Here we search 12 crystals that contain magnesium for a formation energy of -0.43 eV/atom, to within 0.08 eV/atom. Each candidate is calculated in turn with SevenNet-l3i5, using SevenNet. The table below shows each candidate's mean nearest-neighbour distance, as found in earlier calculations.

| candidate | structure | mean nearest-neighbour distance (Å) |
|---|---|---|
| MgHg3Se2S2 | R3m | 2.6136 |
| MgSiAs2 | Pna2_1 | 2.4418 |
| Mg2ScNbO6 | P4/mmm | 2.0922 |
| Mg2Bi | I4/mmm | 3.2216 |
| MgSiN2 | Pna2_1 | 1.8356 |
| Mg2PCl | P3m1 | 2.4917 |
| MgZn2CdSe4 | P3m1 | 2.5313 |
| Mg3Au8Pd | P-4m2 | 2.8209 |
| Mg2SiSnO6 | Cc | 1.8473 |
| MgZnCdSe3 | P3m1 | 2.5616 |
| Mg3Cd2O5 | I4/mmm | 2.1815 |
| Mg2Ge3O8 | P6_3mc | 1.9349 |

Previous results for crystals that contain magnesium point to a simple pattern. Where the mean nearest-neighbour distance is larger, the formation energy is mostly higher as well, and the search follows that.

The search opens with MgZn2CdSe4, and the result is -0.80 eV/atom.

Too low, so the next pick has a larger mean nearest-neighbour distance. That is Mg3Au8Pd, at 2.8209 Å, and it comes out at -0.25 eV/atom.

A linear estimate from the last two results points to a mean nearest-neighbour distance of about 2.7261 Å. The closest remaining candidate is MgHg3Se2S2 (2.6136 Å), which gives -0.45 eV/atom.

This is the crystal we were looking for, found after three runs.